## Si (Cmcm): finding the biaxial strain in the (001) plane that gives a chosen maximum zone-centre phonon frequency without LO shift

For Si (Cmcm), the aim is a maximum zone-centre phonon frequency without LO shift of 509 cm⁻¹ within 1 cm⁻¹. The biaxial strain in the (001) plane is varied, and each setting is calculated with PET-OMat-S in UPET 0.3.1. Only the settings -2.25, -1.5, -0.75 and 0 % were available for the runs.

The initial setting is -0.75 %, and it gives 520 cm⁻¹.
That result is too high. To see which direction lowers it, a second run is made at 0 %, giving 510 cm⁻¹.
Since this matches the target of 509 cm⁻¹ within the tolerance, no further runs are needed.